Pb (fcc): vary pressure until the volume per atom is 24.65 Å³ (tolerance 0.60 Å³). Calculated with PBE using the unnamed plane-wave code. Runs are available only at -2, -1, 0, 2.1, 4.5, 15 and 30 GPa.

Run 1, at 0 GPa: 31.89 Å³. The result is too high, and pressure lowers the volume per atom. That points to 4.5 GPa, which was run next and gives 29.19 Å³.

A line through the last two results gives about 12.1 GPa. Nearest setting is 15 GPa, result 25.66 Å³. The last step helped but did not reach the target, so 30 GPa is next. It gives 22.89 Å³. The two neighbouring settings 15 GPa and 30 GPa bracket the target of 24.65 Å³, yet both results are outside the tolerance, so the search stops here. Nearest result: 25.66 Å³, for 15 GPa. Linear estimate of where the target would be reached: 20.5 GPa.